**Screening of crystals of space group C2/m for a given band gap**

The question is which of 14 crystals of space group C2/m has a band gap of 3.3 eV, within 0.1 eV. The band gap is calculated for one candidate at a time with PBEsol in VASP.

The following table gives, for each candidate, the formation energy taken from earlier calculations.

```
candidate	formation energy (eV/atom)
ZrPt2SnS8	-0.651
Zr2Ti3N5	-1.898
Na2HfZnO4	-2.356
KCu3S2	-0.503
Na3GaO3	-1.666
FeCoBi2O6	-1.143
Si3SnO8	-2.468
Au2P3	-0.130
Zr2Hf3N5	-1.983
Al3GaCu4O8	-1.963
Co2NiPt3	-0.032
AlGa2Cu3O6	-1.652
Rb3GaO3	-1.621
ScGa2In3N6	-0.286
```

The choice of the next candidate is guided by earlier results for crystals of space group C2/m, in which a higher formation energy is mostly accompanied by a smaller band gap.

1. The first crystal taken up is KCu3S2, and its band gap is found to be 0.5 eV.
2. The result lies below the target. Moving to a lower formation energy, the next candidate is Si3SnO8 (−2.468 eV/atom), which gives 3.3 eV.

This crystal is therefore the one sought, and the search ends here.